The task is to identify, among 10 crystals that contain cadmium, one with a minimum direct gap of 2.550 eV within 0.060 eV. Calculations with SCAN in GPAW are carried out for one candidate at a time. All calculations start from structures that had previously been relaxed with PBEsol.

Each candidate's mean atomic mass, known beforehand, is given in the following table.

| candidate | mean atomic mass (u) |
|---|---|
| ZnCdSe2 (P3m1) | 83.93 |
| CaCd2As2 (P-3m1) | 82.95 |
| Be2CdTe3 (C222) | 85.54 |
| Cd8Te5S3 (P3m1) | 102.09 |
| Mg2ZnCdTe4 (Pm) | 92.10 |
| BeCdSeS (P3m1) | 58.11 |
| Mg2ZnCdSe4 (Pm) | 67.79 |
| Mg2ZnCdS4 (Pm) | 44.33 |
| Cd2TeSe (Pmc2_1) | 107.85 |
| ZnCdHgTe3 (P3m1) | 126.86 |

For crystals that contain cadmium, a higher mean atomic mass has mostly been accompanied by a smaller minimum direct gap in earlier results. This relation is used to direct the search.

The first candidate is Be2CdTe3, whose minimum direct gap comes out as 1.955 eV. Since the value falls short of the target, the next candidate was chosen with a lower mean atomic mass. This is Mg2ZnCdSe4, at 67.79 u, and the result was 1.912 eV. The outcome for Mg2ZnCdSe4 departs from the rule of thumb, as it moved away from the target. This shows that mean atomic mass alone does not decide the matter. The search goes on. As the value is too low, the search moved to a lower mean atomic mass, taking Mg2ZnCdS4 (44.33 u). The outcome was 2.590 eV. This crystal meets the requirement, and the search is accordingly closed.